**Volume per atom of SiBr4 (P2_1/c) as a function of strain along [001] under uniaxial stress**

The question is which strain along [001] under uniaxial stress brings the volume per atom of SiBr4 (P2_1/c) to 33.527 Å³, with a tolerance of 0.030 Å³. It is answered with r2SCAN+D3(BJ) calculations in VASP 6.6.1. Only the following settings can be computed: -1.5, -0.75, 0, +0.75 and +1.5 %.

The initial run is at 0 %. It gives 33.415 Å³. The next run uses +0.75 % and gives 33.533 Å³. It was chosen because the value so far is too low and stretching a crystal usually gives it more volume. This is within the tolerance, and the search ends here.